Problem: find the pressure at which the density of Ge2Pb5C3 (P3m1) reaches 8.690 g/cm³ within 0.020 g/cm³. The density is calculated with PET-MAD-S 1.6 in UPET 0.3.1. Runs can be performed at 0, 0.5, 1 and 1.5 GPa, and at no other setting.

Run 1: at 0 GPa, result 8.468 g/cm³. Present result: too low. Relevant relation: pressure raises the density. Next setting: 0.5 GPa. Result at 0.5 GPa: 8.604 g/cm³. The linear estimate based on the last two runs is 0.82 GPa. At 1 GPa, the nearest setting available, the result is 8.701 g/cm³. The tolerance is met, and no further runs are needed. The search took three runs.